This search runs through 10 crystals of four elements one by one. It stops at a Debye temperature of 313.75 K, within 10.00 K. All calculations use PET-OMat-S in UPET 0.3.1. Known values of the mean nearest-neighbour distance, from earlier calculations, are as follows:

```
candidate     structure  mean nearest-neighbour distance (Å)
MnFeNi9Pd          Amm2                                 2.49
Zn2Pb3Se2S3          Cm                                 2.51
VAl2BiO6             R3                                 1.95
Ta5NbPtIr          Pmm2                                 2.65
Al3In2Sb3As2         Cm                                 2.62
TaW2MoC4           Amm2                                 2.21
LiAgPtH2           C2/c                                 1.85
Al3CoPtRh          Immm                                 2.54
Ni3RuSi3Ge           Pm                                 2.34
La2CrFeO6         Fm-3m                                 2.13
```

Earlier results cover crystals of four elements. In these, the Debye temperature is mostly lower where the mean nearest-neighbour distance is larger. The search uses this as a guide.

1. The first candidate is TaW2MoC4. Its Debye temperature comes out at 613.59 K.
2. That is too high. The next candidate has a larger mean nearest-neighbour distance: Ta5NbPtIr, at 2.65 Å. It gives 313.57 K.

This crystal fits the requirement. No further candidates are needed.